Using MACE-MPA-0 in MACE, we determine at which strain along [001] under uniaxial stress the volume per atom of Ru3PbO8 (C2/m) comes to 11.92 Å³, within 0.01 Å³. For this question, results exist at -3, -2, -1 and 0 % only.

A first calculation at 0 % yields 11.95 Å³. Because stretching a crystal usually gives it more volume, a result that is too high tells us which side to search on. The next run uses -1 % and gives 11.92 Å³. That result is close enough to the target of 11.92 Å³, and no further runs are needed.